A target mean nearest-neighbour distance among crystals of space group C2/m

The aim is to find, among 9 crystals of space group C2/m, a crystal whose mean nearest-neighbour distance comes to 1.68 Å within 0.03 Å. The mean nearest-neighbour distance of one candidate at a time is calculated with r2SCAN in the unnamed code.

Each candidate's mean atomic mass was already known, and these values are collected below.

| candidate | mean atomic mass (u) |
|---|---|
| Cr5W2 | 89.67 |
| Hf6Al2CN | 115.09 |
| Ba2Ag2O3 | 76.91 |
| SiGeC | 37.58 |
| YSc2In2N5 | 47.85 |
| MgZn3O4 | 35.56 |
| LaCS | 60.99 |
| CaC2 | 21.37 |
| Ti2V2WMo | 79.57 |

The choice of candidates followed a trend seen in earlier results for crystals of space group C2/m, where a higher mean atomic mass mostly comes with a larger mean nearest-neighbour distance.

The first candidate is Hf6Al2CN, which gives 2.38 Å. That result is too high, so the next candidate is a crystal with a lower mean atomic mass: YSc2In2N5, whose mean atomic mass is 47.85 u. It gives 2.27 Å. To bring the value down, the search turns to CaC2, which has a lower mean atomic mass of 21.37 u. Its result is 1.69 Å. With this the search ended, since this crystal meets the target of 1.68 Å, after three runs in total.